### Searching films that contain nickel for a target density of states near the Fermi level

One candidate at a time, calculations with PBEsol in Quantum ESPRESSO determine the density of states near the Fermi level until one of 8 films that contain nickel gives 1.108 states/eV per atom within 0.040 states/eV per atom. For each candidate, the mean nearest-neighbour distance is already known from earlier calculations:

| candidate | crystal structure | film | mean nearest-neighbour distance (Å) |
|---|---|---|---|
| Al4NiRu(11-20) | R-3m | 8.1 Å | 2.416 |
| Co2NiSi6(100) | Immm | 3.8 Å | 2.277 |
| Ni3Sn(0001) | P6_3/mmc | 4.2 Å | 2.470 |
| Al4Ni3(110) | C2/m | 3.6 Å | 2.356 |
| CoNiCu(11-20) | P3m1 | 3.7 Å | 2.335 |
| TaNiSi(110) | half-Heusler | 4.0 Å | 2.361 |
| ZnBe2Ni3(110) | – | 11 Å, Zn at the surface | 2.231 |
| CoNiSiGe(010) | Pmn2_1 | 5.3 Å | 2.316 |

Among films that contain nickel, a larger mean nearest-neighbour distance mostly goes with a higher density of states near the Fermi level, according to earlier results. The search uses this to choose candidates.

The first candidate is ZnBe2Ni3(110). Its density of states near the Fermi level is 0.308 states/eV per atom. The result falls short of the target. The search moves to a larger mean nearest-neighbour distance and takes Al4NiRu(11-20) (2.416 Å), which gives 0.469 states/eV per atom. Since the value lies below the target, the search picks Ni3Sn(0001), whose mean nearest-neighbour distance of 2.470 Å is larger. It gives 1.424 states/eV per atom. After three runs, the search stops with no crystal found. The results and the guiding rule give the wanted crystal a mean nearest-neighbour distance between 2.416 Å and 2.470 Å, yet none of the untried candidates lies there. Ni3Sn(0001) comes closest, with 1.424 states/eV per atom.